The aim is to identify, among 8 point defects in crystals that contain oxygen, a crystal with a maximum gap near the Fermi level of 2.00 eV within 0.10 eV, calculating the maximum gap near the Fermi level of one candidate after another with PBE in CP2K. Earlier calculations give the change in volume per atom of each candidate, as listed in the table below.

| candidate | crystal structure | defect | change in volume (%) |
|---|---|---|---|
| AlAgO2 | R-3m | Ge-doped, cell of 28 atoms | 2.527 |
| LaNbO4 | I4_1/a | Y-doped, cell of 24 atoms | -3.437 |
| HfGeO4 | Cmmm | 12.5% F, −0.8% biaxial strain in the (010) plane | -0.103 |
| GaInBi2O6 | R3 | Cd-doped, cell of 30 atoms | -2.058 |
| CsAlO2 | Fd-3m | F-doped, cell of 32 atoms | 2.488 |
| ScAlCu2O4 | P2/m | 25% Cd | 3.892 |
| BaSrTi2O6 | R3m | 16.7% F | 0.706 |
| WO3 | P4/nmm | 25% Nb | 2.249 |

For point defects in crystals that contain oxygen, earlier calculations indicate that where the change in volume per atom is larger, the maximum gap near the Fermi level is mostly smaller. This trend steers the search. The first candidate is Ge-doped AlAgO2, with a calculated maximum gap near the Fermi level of 0.98 eV. As the result is too low, the search moves to a smaller change in volume per atom and takes BaSrTi2O6 with 16.7% F (0.706 %), which comes out at 1.94 eV. The result lies within the allowed deviation from the target, and this crystal ends the search.